Among 10 crystals that contain bromine, which one has an effective hole mass of 2.0 mₑ to within 0.1 mₑ? I find out by calculating candidates one by one with PBE+D3, in GPAW 26.7.0. The structures used here had been relaxed beforehand with PBE+D3(BJ), not with the method of the calculations themselves.

Earlier calculations give the following values of band gap for the candidates.

```
candidate   structure  band gap (eV)
BeBr2            Ibam          5.369
LiAsBr4          C2/m          1.935
Bi4S4BrCl3         Pm          1.823
Ga2SbBr            Cm          0.630
BiSBr            Pnma          1.900
In2SbBr            Cm          0.374
Bi4S4Br3Cl         Pm          1.865
Al2SbBr            Cm          0.394
Bi2S2BrCl      Pmn2_1          1.858
BrF3           Cmc2_1          2.080
```

For crystals that contain bromine, earlier results show that a larger effective hole mass mostly comes with a larger band gap. This guides my choice among the candidates.

The first candidate is LiAsBr4, and its effective hole mass comes out as 0.9 mₑ. To bring the value up I take BeBr2, whose band gap of 5.369 eV is larger. It yields 2.5 mₑ. Since the result lies above the target, I choose a candidate with a smaller band gap. It is BrF3 (2.080 eV), and the result is 2.1 mₑ. This crystal meets the target of 2.0 mₑ, so the search ends here.